The goal is a defect formation energy of 5.1 eV, to within 0.1 eV, among 11 fluorine vacancies. Candidates are calculated one after another with SevenNet-l3i5 in SevenNet.

The candidates and their maximum shifts of a host atom, as obtained in earlier calculations:

| candidate | crystal structure | defect | max. shift of a host atom (Å) |
|---|---|---|---|
| NaMgF3 | Pnma | F vacancy (3-fold site), cell of 39 atoms | 0.239 |
| Ta2O2F3 | C2/c | F vacancy (site 1 of 2), cell of 27 atoms | 0.063 |
| Zr3PbO4F6 | Fm-3m | F vacancy, cell of 27 atoms | 0.179 |
| KAuF4 | I4/mcm | F vacancy, cell of 23 atoms | 0.236 |
| RbKAl2F8 | Cmmm | F vacancy (site 1 of 3), cell of 23 atoms | 0.178 |
| BaZnAsF | P4/nmm | F vacancy, cell of 31 atoms | 0.180 |
| K2Na3F5 | R-3m | F vacancy (site 2 of 3), cell of 29 atoms | 0.196 |
| BaSr3F8 | Pm-3m | F vacancy, cell of 23 atoms | 0.133 |
| Na3HfF8 | Cmcm | F vacancy (next to 2 F and 4 Na), cell of 23 atoms | 0.706 |
| Li2TiF6 | P4_2/mnm | F vacancy (site 1 of 2), cell of 35 atoms | 0.353 |
| CaPbF4 | R-3m | F vacancy (next to 1 Ca, 6 F and 3 Pb), −1% biaxial strain in the (0001) plane, cell of 23 atoms | 0.350 |

Among fluorine vacancies, a larger maximum shift of a host atom has mostly gone with a lower defect formation energy in earlier results, and the search uses this. The calculation for the F vacancy in KAuF4, the first candidate, yields 2.7 eV. Below the target. Next is the F vacancy in Ta2O2F3, whose maximum shift of a host atom is smaller at 0.063 Å, with a result of 5.6 eV. The linear estimate is a maximum shift of a host atom of about 0.093 Å. Of the remaining candidates, the F vacancy in BaSr3F8 comes closest with 0.133 Å, and it gives 6.2 eV. The F vacancy in BaSr3F8 breaks the rule of thumb: its result lies further from the target, so more than the maximum shift of a host atom plays a part. Since that is too high, the F vacancy in K2Na3F5, with a larger maximum shift of a host atom of 0.196 Å, is next. Result: 5.0 eV. It meets the target 5.1 eV, and the search ends with this crystal.